Which of 13 crystals that contain nitrogen has a Fermi velocity of 6.34 ×10⁵ m/s, within 0.20 ×10⁵ m/s? To answer this, candidates are calculated one after another using MS2 in VASP.

The mean nearest-neighbour distance of each candidate is known from earlier calculations and is listed below.

```
candidate	mean nearest-neighbour distance (Å)
NbN (wurtzite)	1.9667
VN (zinc blende)	1.9148
Hf2SN (Pmm2)	2.3856
ZrN (rock salt)	2.2868
HfVCN (P4/mmm)	2.1465
CrN (WC type)	2.0058
HfN (wurtzite)	2.1028
MoN (WC type)	2.1785
AlGaSbN (Pmm2)	2.1354
HfN (NiAs type)	2.2821
TiWCN (R3m)	2.1220
ZrHfCN (P4/mmm)	2.2941
WN (WC type)	2.1839
```

Among crystals that contain nitrogen, a larger mean nearest-neighbour distance has mostly gone with a higher Fermi velocity in earlier results. This trend is used to choose which candidate to try. Starting with HfN (wurtzite) gives a Fermi velocity of 4.27 ×10⁵ m/s. The value falls short of the target, so the next candidate should have a larger mean nearest-neighbour distance. WN, at 2.1839 Å, gives 7.38 ×10⁵ m/s. Linear estimate from the last two results: mean nearest-neighbour distance about 2.1568 Å. Closest remaining candidate: HfVCN, at 2.1465 Å. Result: 4.50 ×10⁵ m/s. A straight line through the two most recent results gives an estimated mean nearest-neighbour distance of 2.1704 Å for the target. MoN, whose mean nearest-neighbour distance of 2.1785 Å is the nearest available, gives 6.44 ×10⁵ m/s. This meets the target of 6.34 ×10⁵ m/s to within tolerance, and the search among the crystals ends.